Which of the crystals that contain ruthenium meets a target degree of spin polarisation near the Fermi level

This search looks for a degree of spin polarisation near the Fermi level of 16.2 %, within 4.0 %, among 11 crystals that contain ruthenium, calculating one candidate at a time with PW91 in GPAW. Structures come from a prior relaxation with PBEsol.

The table lists the known mean atomic mass of each candidate.

| candidate | structure | mean atomic mass (u) |
|---|---|---|
| Co3Ru2Mo | P3m1 | 79.15 |
| ZrRuPb2O6 | P4/mmm | 70.27 |
| Co2Ni3PdRu2 | Pmm2 | 75.31 |
| Co3Ru2W | P3m1 | 93.80 |
| BaSrRu2O6 | Imm2 | 52.31 |
| AlRuBi2O6 | Fm-3m | 64.20 |
| ZrRuN2 | P4/mmm | 55.08 |
| RuSnPb2O6 | I4/m | 73.02 |
| NbMn2RuO6 | R3 | 39.98 |
| ZrRuPb2O6 | I4/m | 70.27 |
| Ti3Ru5 | Im-3m | 81.12 |

Within crystals that contain ruthenium, earlier results indicate that the degree of spin polarisation near the Fermi level is mostly lower where the mean atomic mass is higher. This guides which candidate comes next.

1. The first run, on AlRuBi2O6, yields 23.0 %.
2. A higher mean atomic mass should lower the result, so ZrRuPb2O6 (P4/mmm) (70.27 u) follows and gives 15.0 %.

The search ends here. This crystal meets the target of 16.2 %.